Our target is a shear modulus of 20.19 GPa, with a tolerance of 3.00 GPa. The candidates are 10 crystals that contain strontium. We compute their shear moduli one by one with PBEsol in VASP 6.6.1.

We already know the formation energy for every candidate from earlier calculations. They are collected in the following table.

| candidate | formation energy (eV/atom) |
|---|---|
| Sr3Ga3Si2GeH3 (R3) | -0.4901 |
| Sr2HfPbO6 (P4/mmm) | -2.5817 |
| Sr4Se3S (Pm-3m) | -2.0903 |
| Sr2NbAlO6 (P4/mmm) | -3.0905 |
| Sr2HfTiO6 (I4/m) | -3.3870 |
| BaSrScTaO6 (F-43m) | -3.2904 |
| Cs5Sr2Sb3 (I4/mmm) | -0.6037 |
| Sr6Si2SO (C2/m) | -1.1559 |
| Sr3CdO4 (Pm-3m) | -2.3687 |
| Sr2ScTaO6 (Fm-3m) | -3.2935 |

For crystals that contain strontium, earlier results link the formation energy to the shear modulus. A higher formation energy mostly comes with a lower shear modulus. The search follows this trend.

The first candidate is Sr2ScTaO6. Its shear modulus comes out as 99.37 GPa. The last result lies above the target. We pick Cs5Sr2Sb3, since its formation energy of -0.6037 eV/atom is higher. Its result is 8.78 GPa. From the last two points, a straight line predicts a formation energy of roughly -0.9425 eV/atom. The nearest remaining crystal is Sr6Si2SO, with -1.1559 eV/atom. It yields 18.54 GPa. This lies within the tolerance. The search therefore stops at this crystal.